The volume per atom of W3MoO12 (P4) depends on the strain along [001] under uniaxial stress. We look for the setting that gives 13.716 Å³, within 0.020 Å³. Each run uses PBE in SIESTA 5.4.2. Only a fixed set of settings is available: -2, -1, 0, +1 and +2 %.

The first run, at 0 %, gives 13.815 Å³. Our current result is too high. Because stretching a crystal usually gives it more volume, we choose -2 % next. That run gives 13.635 Å³. The linear estimate from the last two runs is about -1.1 %. The nearest setting we can use is -1 %. The result is 13.708 Å³. This is close enough. We end the search here.